The task is to find the pressure at which CeO2 (fluorite) has a maximum zone-centre phonon frequency without LO shift of 468.12 cm⁻¹, within 2.00 cm⁻¹. I use PBEsol in VASP for the calculations. Keep in mind that the calculations cover just 0, 2.5, 5 and 10 GPa. Values in between were not computed.

I begin with 0 GPa, which yields 435.08 cm⁻¹. Too low on the first run, at a setting that cannot be pushed further: so the remaining candidates all lie on one side. The next run uses 2.5 GPa and gives 443.77 cm⁻¹.

Drawing a straight line through the last two results, I expect the target near 9.5 GPa. I run the closest available setting, 10 GPa, and get 467.36 cm⁻¹. This is within the tolerance of the target, so I stop here after three runs.